Finding the strain along [010] under uniaxial stress that gives TaNbO5 (P2_1/m) a target band gap

This brief looks for the strain along [010] under uniaxial stress at which TaNbO5 (P2_1/m) has a band gap of 1.62 eV, to within 0.02 eV. The calculations use PBE and are run with SIESTA 5.4.2. For reference, the available settings are -2.4, -1.2, 0, +1.2 and +2.4 %, and no others.

We begin at −2.4 %, which gives 1.99 eV.

A value above the target at the outermost setting leaves settings on one side only. The next, −1.2 %, yields 1.92 eV.

That was a step in the right direction, though too short. At 0 %, further along, the result is 1.74 eV.

A linear estimate from the last two runs puts the target near +0.8 %. The closest setting that can be used is +1.2 %, and it gives 1.68 eV.

A straight line through the last two runs reaches the target at about +2.4 %. The nearest available setting is +2.4 %, which gives 1.63 eV.

That is close enough to the target of 1.62 eV, and the search stops here.